At which biaxial strain in the (001) plane does the volume per atom of InH2F (P4/mmm) reach 15.11 Å³, within 0.02 Å³? PBEsol calculations in ABINIT answer this. Only -1.5, -1, -0.5 and 0 % are available as settings for the runs.

A first run at 0 % returns 15.25 Å³. The current result is too high. We use the fact that stretching a crystal usually gives it more volume and choose -1 % as the next setting. This run gives 14.96 Å³. The last two runs, joined by a straight line, reach the target near -0.48 %. The run at -0.5 %, the nearest setting, returns 15.11 Å³. This matches the target 15.11 Å³ within the tolerance, so no further run is needed. The search uses three runs.